Searching crystals with the rock-salt structure that contain nitrogen for a wanted elastic constant C12

We're looking through 10 crystals with the rock-salt structure that contain nitrogen for an elastic constant C12 of 68.3 GPa, with a tolerance of 3.0 GPa. The elastic constant C12 of each candidate is calculated with PET-MAD-S 1.6 in UPET as we go. Here is the formation energy for every candidate, taken from earlier calculations:

```
candidate  formation energy (eV/atom)
VN                              -1.18
HfN                             -1.91
TaN                             -0.98
ZrN                             -1.98
AlN                             -1.49
ScN                             -2.23
YN                              -2.01
TiN                             -1.99
InN                              0.04
NbN                             -1.13
```

So for crystals with the rock-salt structure that contain nitrogen, earlier results say the formation energy and the elastic constant C12 mostly rise together. A higher formation energy tends to mean a higher elastic constant C12, and we pick on that basis.

Starting with NbN, we get an elastic constant C12 of 96.4 GPa.

The result exceeds the target, and the search turns to a lower formation energy. The choice is ZrN, at -1.98 eV/atom, which yields 75.1 GPa.

The value is too high. A crystal with a lower formation energy is taken next, YN (-2.01 eV/atom), and gives 68.8 GPa.

So this is the crystal we were looking for.